The biaxial strain in the (010) plane giving LuYTa2O8 (P2) an effective hole mass of 1.965 mₑ (within 0.009 mₑ) is sought. Each run uses r2SCAN in VASP. Runs are available only at -2.4, -1.2, 0 and +1.2 %.

Initial setting 0 %, result 1.998 mₑ.

To see which way to go from a value that is too high, run at +1.2 %. It gives 1.965 mₑ.

The result is close enough to 1.965 mₑ. Search ends.